The strain along the line at right angles to a shortest lattice vector under uniaxial stress required for the electron affinity of HfSnSeS3 (single layer) to reach 6.193 eV, within a tolerance of 0.004 eV, is located by a series of PBE runs in VASP. No settings other than -1.6, -0.8, 0, +0.8 and +1.6 % were available for the calculations.

An initial run at -1.6 % yields 6.122 eV. The value from the first run at an extreme setting was found to be too low, which left settings on one side only. -0.8 % was taken next and gave 6.148 eV. A linear estimate from the last two runs places the target near +0.58 %, so the closest available setting, +0.8 %, is used next and yields 6.191 eV. The target of 6.193 eV is thus met within the tolerance, and no further runs were required.